### Finding the biaxial strain in the (001) plane that gives CsW2O6 (Fd-3m) a target density

This page tracks a search for the biaxial strain in the (001) plane that brings the density of CsW2O6 (Fd-3m) to 7.012 g/cm³ within 0.020 g/cm³, with each run done in GPAW at the PBEsol level. The calculations can only be carried out at -2, -1, 0, +1 and +2 %, so the answer has to come from among these settings.

The first run, at 0 %, gives 7.194 g/cm³.

Our current value is too high. Physics points the way here: stretching a crystal usually lowers its density. Following that, we moved to +1 % and obtained 7.103 g/cm³.

The linear estimate from the last two runs is about +2.0 %. The closest setting we can use is +2 %, which yields 7.016 g/cm³.

This meets the tolerance, and the search is finished.

Taken together, the calculations above make up the following sequence of runs.

| strain (%) | density (g/cm³) |
|---|---|
| 0 | 7.194 |
| 1 | 7.103 |
| 2 | 7.016 |